Determination of the biaxial strain in the (001) plane that yields a target volume per atom in Ga2In2Te3Se (Fmm2)

Using VASP 6.6.1 at the PBE level, we search for the biaxial strain in the (001) plane at which the volume per atom of Ga2In2Te3Se (Fmm2) equals 29.77 Å³ within 0.07 Å³. Calculations could be carried out only at -1.2, 0, +1.2 and +2.4 %.

We begin at 0 %, which gives 30.32 Å³.

The current value is too high. As stretching a crystal usually gives it more volume, the appropriate next setting is −1.2 %, for which the calculation returned 29.81 Å³.

With this result inside the tolerance, the search is complete after two runs in total.